Which of 11 crystals that contain carbon has a formation energy of -1.16 eV/atom, within 0.04 eV/atom? We calculate the formation energy one candidate at a time with BLYP in VASP. From earlier calculations, the volume per atom of every candidate is already known:

```
candidate  structure  volume per atom (Å³)
Zr3VC4          Cmmm                12.482
GeSiC2           R3m                11.796
Ta5NbC6          P-6                12.854
Ti2CN            R3m                13.011
Zr3HfC4       P4/mmm                13.381
TiSiC2         P-4m2                12.229
Zr3NbC4         Cmmm                12.999
HfMoCN           R3m                11.625
Al4C3           R-3m                11.885
Mg2C3           C2/m                11.287
Hf2CN            R3m                15.786
```

Among crystals that contain carbon, a larger volume per atom has mostly gone with a lower formation energy in earlier results, and the search uses this as a guide.

Starting from Ta5NbC6, the calculated formation energy is -0.21 eV/atom.

Too high. Moving to a larger volume per atom, we try Hf2CN (15.786 Å³) and get -1.14 eV/atom.

This crystal is the one sought, so the search ends after two runs.